**Locating a crystal with a given electron affinity among films that contain chlorine**

Which of 12 films that contain chlorine has an electron affinity of 2.09 eV, to within 0.10 eV? We calculate the electron affinity with HSE06@PBE in GPAW, one candidate at a time. Before these calculations, the structures were relaxed using r2SCAN, which is not the method used for the values here.

The band gap of each candidate is known from earlier calculations and is listed below.

```
candidate        crystal structure                               film  band gap (eV)
Cs2SnCl6(110)                Fm-3m                             14.6 Å          4.034
ZrBN2Cl(100)                 I-4m2                              7.8 Å          3.902
SrCl2(100)                    Pnnm                             16.5 Å          6.345
Si2Ge2Cl(0001)                   –  13 Å, H-capped, Cl at the surface          1.118
NaCl(001)                rock salt                             14.0 Å          6.398
YClO(100)                   P4/nmm                              5.8 Å          5.368
AgCl(001)                        –            11 Å, Ag at the surface          2.580
BaCSNCl(010)                P2_1/m                              4.6 Å          5.356
K5Br2Cl3(100)                 C2/m                             19.9 Å          5.078
LaCl3(0001)                 P6_3/m                              6.6 Å          6.452
CaCl2(111)                fluorite                             11.5 Å          6.478
Cs2NaInCl6(110)              Fm-3m                             11.1 Å          4.337
```

Among films that contain chlorine, a larger band gap has mostly gone together with a smaller electron affinity in earlier results, and we use this to choose. We start with CaCl2(111), whose electron affinity comes out as 1.83 eV. That is too low, so next we take a crystal with a smaller band gap: SrCl2(100), whose band gap is 6.345 eV. It gives 2.15 eV. That matches 2.09 eV within the tolerance, so this crystal is the one sought, found after two runs.